We search 11 point defects in crystals that contain selenium for a change in volume per atom of 1.89 %, within 0.10 %, calculating one candidate at a time with PET-OMat-S+D3(BJ) in UPET. For reference, the table lists the distance to the site's neighbours of each candidate, taken from earlier calculations.

```
candidate,crystal structure,defect,mean distance to neighbours (Å)
InSe,P6_3/mmc,"Sr-doped, cell of 32 atoms",2.954
GaIn3Se3S,P3m1,"Hg-doped, −1.6% biaxial strain in the (0001) plane, cell of 32 atoms",2.699
BiSbTe2Se,Cm,"Mg-doped, cell of 30 atoms",2.939
GaInTeSe,P-6m2,25% Bi,2.998
Mo2TeSe2S,P3m1,25% As,2.555
Zr2SeS3,P3m1,"Sb-doped, cell of 24 atoms",2.916
Sn2SeS3,P3m1,"Sb-doped, cell of 24 atoms",2.660
Mo4SeS7,P3m1,3.57% N,2.018
WMo3SeS7,P3m1,16.7% Re,2.399
InAgSe2,I-42d,"Cd-doped, cell of 32 atoms",2.638
Sn3Se5S,P3m1,"Bi-doped, cell of 36 atoms",2.845
```

Within point defects in crystals that contain selenium, those with a larger distance to the site's neighbours have in earlier results mostly shown a larger change in volume per atom, so the distance to the site's neighbours serves as a guide when choosing among the candidates. Sb-doped Sn2SeS3 is calculated first, and its change in volume per atom is 0.21 %. As this falls short, the next choice is GaInTeSe with 25% Bi, whose distance to the site's neighbours of 2.998 Å is larger, and its result is 1.84 %. The search is thus finished after two runs, since this crystal is the one we set out to find.